Using Quantum ESPRESSO 7.5 with PW91, candidates from 10 crystals of space group R-3m are calculated one by one until the density matches 13.14 g/cm³ within 0.40 g/cm³.

The following table gives the mean atomic mass, which is known in advance for all candidates:

```
candidate  mean atomic mass (u)
AuPd4                       125
Li3Ga2                       32
Li3In2                       50
ScAlN2                       25
Pb2SeS                      131
InBN2                        38
Ru2N                         72
TaW                         182
InAlN2                       42
GaInN2                       53
```

Earlier results for crystals of space group R-3m show that those with a higher mean atomic mass mostly have a higher density, and this guides the choice.

1. The first candidate is Ru2N, with a density of 10.69 g/cm³.
2. Too low. A higher mean atomic mass is needed, so AuPd4 (125 u) is next, giving 13.03 g/cm³.

This crystal matches the target of 13.14 g/cm³ within the tolerance, so it is the one we were looking for.